For Mg (fcc) we search for the volume per atom that gives a pressure of 3.0 GPa within 0.3 GPa. Each run is an RPBE calculation in VASP. Calculations can be done at 21.977, 22.607, 23.888, 24.843, 25.799 and 26.754 Å³, and at no other setting.

Our first setting is 25.799 Å³. It gives -2.3 GPa. The current result is too low. It helps to recall that a smaller volume means a higher pressure. Following that, we moved to 24.843 Å³, with a result of -1.4 GPa. The value moved toward the target but did not reach it, so we push on to 23.888 Å³. The result is -0.2 GPa. The linear estimate from the two latest results is about 21.34 Å³. At 21.977 Å³, the nearest available setting, the result is 3.1 GPa. This is within the tolerance, and the search is complete after four runs.